**Tuning the minimum direct gap of GaAlAs2 (P-4m2) through the biaxial strain in the (001) plane**

Calculations with LDA in GPAW 26.7.0 are used to find the biaxial strain in the (001) plane at which the minimum direct gap of GaAlAs2 (P-4m2) comes to 1.092 eV, within 0.008 eV. The structures themselves come from an earlier relaxation with PBEsol. The available runs cover -4.5, -3, -1.5 and 0 % and nothing in between.

The search opens at 0 %, where the result is 0.964 eV. The search began at one boundary of the settings, where the value proved too low. Moving to the only side left, it tries −3 % and finds 1.093 eV. This result falls inside the tolerance, and the search stops here. To hit 1.092 eV exactly, interpolation between the runs suggests a setting of about −2.98 %.